## Finding the strain along [11-20] under uniaxial stress that gives Ba2TiVS6 (P-3m1) a target volume per atom

We determine the strain along [11-20] under uniaxial stress at which the volume per atom of Ba2TiVS6 (P-3m1) reaches 21.503 Å³ within 0.010 Å³, using PBEsol calculations in GPAW. We considered exclusively the values -0.75, 0, +0.75 and +1.5 %.

We start at 0 % and obtain 21.421 Å³.

Because stretching a crystal usually gives it more volume, a result that is too low points to +0.75 % as the next setting. This run gives 21.501 Å³.

This lies within the tolerance of the target, so the search ends after two runs.